The task was to find the biaxial strain in the (0001) plane at which the mean nearest-neighbour distance of GaInP2 (P3m1) reached 2.449 Å, within 0.002 Å. This was answered with calculations using PW91 in SIESTA 5.4.2. The available settings were -1.6, -0.8, 0, +0.8 and +1.6 %, and no runs were made at other values.

The first run, at −0.8 %, gave 2.444 Å.

The result was too low, and it is known that stretching a crystal usually moves its atoms apart. The search therefore moved to 0 %, which gave 2.452 Å. The search ended without a match. Between −0.8 % and 0 %, which are neighbours among the available settings, the result crossed 2.449 Å, yet neither value was close enough. Of the two, 0 % was closer with 2.452 Å. Interpolating linearly gave an estimate of about −0.30 %.